The aim here is to find the strain along [001] under uniaxial stress at which Ti2WSnS8 (C2/m) has a transverse strain of −0.210 %, give or take 0.040 %, using calculations with PBE in VASP 6.6.1. Any answer has to come from a short list, since runs are available at -2, -1, +1 and +2 % and nowhere in between.

The opening run is made at +2 % and returns −0.379 %. Because a crystal that is stretched in one direction usually shrinks across it, a value that is too low points towards −1 %. Running that setting yields 0.185 %. Drawing a straight line through the two most recent results puts the target near +1.1 %. We run at +1 %, the closest setting on offer, and get −0.195 %. Close enough to the target of −0.210 %, that result ends the search.